Question: at what biaxial strain in the (001) plane does the minimum direct gap of Si5GeN8 (Pm) reach 5.709 eV, within 0.002 eV? I answered this with HSE06@PBE calculations in GPAW 26.7.0. All calculations use structures relaxed previously with PBE. The setting can only take the values -2.4, -1.6, -0.8 and 0 %.

The initial calculation at 0 % gives 5.622 eV.
Result of the first run is too low, and it was taken at the outermost setting. The search therefore continues on the only side left, with -0.8 %, giving 5.674 eV.
A straight line through the last two runs hits the target at about -1.34 %. The nearest available setting is -1.6 %, which gives 5.702 eV.
Not far enough yet, so further along at -2.4 %. Result: 5.708 eV.
This meets the target within the tolerance. Total: four runs.